Using Quantum ESPRESSO with PBEsol, I looked for the thickness of a film with (110) faces at which the density of states near the Fermi level of ZrRu (CsCl type) came to 0.75 states/eV per atom, allowing a deviation of 0.01 states/eV per atom. I was limited to runs at 6.9, 9.1, 11.4 and 13.7 Å, so no intermediate settings were tried.

At 11.4 Å, the first result was 0.68 states/eV per atom. This was too low. With only one result I could not tell which way to move, so the second run was at 6.9 Å, giving 0.82 states/eV per atom. The results at 6.9 Å and 11.4 Å bracketed the target, so I ran 9.1 Å next, between them, and got 0.75 states/eV per atom. The result was within the tolerance, which ended the search after three runs.